Here the task is to find, among 13 crystals of space group P-43m that contain silicon, a crystal with a lattice parameter a of 5.400 Å, within 0.050 Å. The lattice parameter a is calculated in the unnamed code with PBE, candidate by candidate. The candidates and their known mean atomic masses are as follows.

```
candidate	mean atomic mass (u)
Si4GeC3	28
Co4CuSi7	41
SiSn3C4	54
Mn4Al4Co3NiSi4	42
Co4Cu7Si	59
Ti3SiGe4	58
Si3Ge4Sn	62
Si7Ge	34
Si7C	26
Si3As4	55
Si7Sn	39
Si3Sn5	85
SiGe4Sn3	84
```

Earlier results for crystals of space group P-43m that contain silicon show that those with a higher mean atomic mass mostly have a larger lattice parameter a. This relation guides the choice among the candidates.

For Si3Sn5, the first candidate, the calculated lattice parameter a is 6.215 Å.

The value exceeds the target, so the search moves to a lower mean atomic mass, taking SiSn3C4 (54 u). Its result is 4.902 Å.

The last two results, joined by a straight line, point to a mean atomic mass of about 66 u. The next candidate is Si3Ge4Sn, whose mean atomic mass of 62 u comes closest, and it gives 5.748 Å.

A straight line through the last two results suggests a mean atomic mass near 59 u. Co4Cu7Si, at 59 u, is the nearest remaining candidate and yields 5.489 Å.

Too high a result calls for a lower mean atomic mass. The choice falls on Si3As4, whose mean atomic mass is 55 u, and it gives 5.367 Å.

The result agrees with 5.400 Å within the tolerance, which identifies this crystal as the one sought.